Goal: an in-plane stress of −0.9 GPa for Cu2AuSn3 (Cm), within 0.2 GPa, by varying the biaxial strain in the (001) plane. All runs use r2SCAN in the unnamed code. Runs are possible only at -1.5, -0.75, +0.75 and +1.5 %.

Starting at +0.75 %, the result is 0.9 GPa. With the value too high, the search moves toward −0.75 % because more stretching needs more tensile stress. That run gives −0.9 GPa. That is close enough to −0.9 GPa, and no further runs are made.